# Strain along [11-20] under uniaxial stress required for a target maximum zone-centre phonon frequency without LO shift in ZrB2 (P6/mmm)

This entry documents a search for the strain along [11-20] under uniaxial stress at which ZrB2 (P6/mmm) attains a maximum zone-centre phonon frequency without LO shift of 736.11 cm⁻¹ (tolerance 1.00 cm⁻¹), using PET-OMat-S in UPET 0.3.1. Calculations are available only at the following settings: 0, +1.2, +2.4 and +3.6 %.

A first calculation at 0 % gives 748.05 cm⁻¹. The search began at the end of the range of settings. That result exceeded the target, which leaves settings in only one direction. Accordingly, +1.2 % followed, with a result of 740.12 cm⁻¹. The last step moved in the right direction but not far enough. The next run, at +3.6 %, gives 727.00 cm⁻¹. A linear estimate from the last two results places the target near +1.9 %. The closest setting, +2.4 %, gives 733.87 cm⁻¹. The search ends without a match. Settings +1.2 % and +2.4 % are neighbours, and their results bracket 736.11 cm⁻¹, yet both fall outside the tolerance. Linear interpolation places the target at roughly +2.0 %. The nearest result is that of +2.4 %, namely 733.87 cm⁻¹.